The task is to find, among 12 films that contain silicon, one with an ionisation energy of 8.09 eV to within 0.10 eV. Candidates are calculated one by one with PBE+D3(BJ) in VASP 6.6.1. Structural relaxation had been carried out earlier with PBEsol.

Values of the band gap from earlier calculations are given for each candidate in the table below.

\begin{tabular}{lrrr}
\hline
candidate & crystal structure & film & band gap (eV) \\
\hline
SiGeN2O(100) & P2\_1 & 14.4 Å & 2.94 \\
KAgSiO3(001) & C2/c & 10.0 Å & 2.17 \\
Si3N4(0001) & P6\_3/m & 7.3 Å & 1.88 \\
SiGeO4(010) & Cmmm & 15.3 Å & 2.17 \\
Si15Sb2N18(0001) & – & 7 Å, Sb at the surface & 1.47 \\
Si2GeN4(010) & P2\_1/m & 4.4 Å & 0.72 \\
SiGeAs2O(010) & Cc & 12.7 Å & 0.87 \\
Si2N2O(010) & Cmc2\_1 & 11.0 Å & 3.15 \\
SnSiO4(010) & Cmmm & 12.9 Å & 1.54 \\
Si15As2N18(0001) & – & 7 Å, As at the surface & 1.15 \\
SiO2(001) & P4\_12\_12 & 7.0 Å & 3.52 \\
SiGeSn(001) & C2/m & 5.3 Å, H-capped & 1.29 \\
\hline
\end{tabular}

In earlier results for films that contain silicon, those with a larger band gap have mostly shown a higher ionisation energy. The search makes use of this.

For Si15Sb2N18(0001), the first candidate, the ionisation energy comes out at 5.20 eV.

With the result below the target, SiO2(001) follows, having a band gap of 3.52 eV, which is larger. Its result is 8.08 eV.

That result is within the tolerance, and this crystal is therefore the one sought.